Strain along [001] under uniaxial stress as a route to a target volume per atom in Ti2GeSnO8 (Pmmm)

Which strain along [001] under uniaxial stress gives Ti2GeSnO8 (Pmmm) a volume per atom of 10.60 Å³, within 0.01 Å³, is determined here by calculations with PBEsol in the unnamed code. Runs could be performed at -0.8, 0, +0.8 and +1.6 % and at no other settings.

The search begins at -0.8 %, which gives 10.53 Å³. The value so far was too low. Since stretching a crystal usually gives it more volume, the next run moved to 0 %, which gave 10.60 Å³. The result falls within the tolerance, which concluded the search.